Which of 10 crystals of space group C2 that contain oxygen has a net spin moment per atom outside the frozen 4f shells of 0.217 μB, within 0.010 μB? The net spin moment per atom outside the frozen 4f shells is calculated with PBE+U in VASP 6.6.1, one candidate at a time.

From earlier calculations, the volume per atom is available for every candidate. These values are tabulated below.

| candidate | volume per atom (Å³) |
|---|---|
| LiSmCrO4 | 12.09 |
| Nd8Co4O17 | 12.92 |
| PrNbCrO6 | 13.08 |
| SrDyMn4O7 | 14.30 |
| Sr6Pr2Fe4O15 | 16.46 |
| SrNdCo4O7 | 13.86 |
| TbFe3B4O12 | 10.26 |
| ErTaCrO6 | 12.37 |
| NdFe3B4O12 | 10.45 |
| PrNbVO6 | 13.21 |

Earlier results for crystals of space group C2 that contain oxygen show that those with a larger volume per atom mostly have a smaller net spin moment per atom outside the frozen 4f shells. This trend, which holds for crystals of space group C2 that contain oxygen, was used to guide the choice.

The search begins with Sr6Pr2Fe4O15, which gives 0.000 μB.

This is too low, so a crystal with a smaller volume per atom is taken next: PrNbVO6, with 13.21 Å³. It gives 0.111 μB.

Too low. Next is LiSmCrO4, whose volume per atom is smaller (12.09 Å³). Result: 0.286 μB.

The target corresponds, by a straight line through the two latest results, to a volume per atom of about 12.53 Å³. ErTaCrO6 is closest at 12.37 Å³. It gives 0.222 μB.

The crystal sought is therefore this one. No further candidates were examined.